**Locating the strain along [010] under uniaxial stress at which Sr2NbRuO6 (C2/m) reached the desired density**

Calculations with PBEsol in VASP were made to find at which strain along [010] under uniaxial stress the density of Sr2NbRuO6 (C2/m) would come to 6.260 g/cm³, with a tolerance of 0.005 g/cm³. No settings other than -2, -1, 0, +1 and +2 % could be used for the runs.

A first run was made at +2 %. It gave 6.203 g/cm³. Because stretching a crystal usually lowers its density, and the value up to this point was too low, 0 % was taken as the next setting. It yielded 6.250 g/cm³. The previous step had fallen short of the target while going in the right direction, so -1 % was taken next. It gave 6.274 g/cm³. The results for -1 % and 0 %, two neighbouring settings, bracketed the target of 6.260 g/cm³ without either lying within the tolerance, so no setting was found. The closest result, 6.250 g/cm³, came from 0 %. A linear estimate put the crossing at about -0.4 %.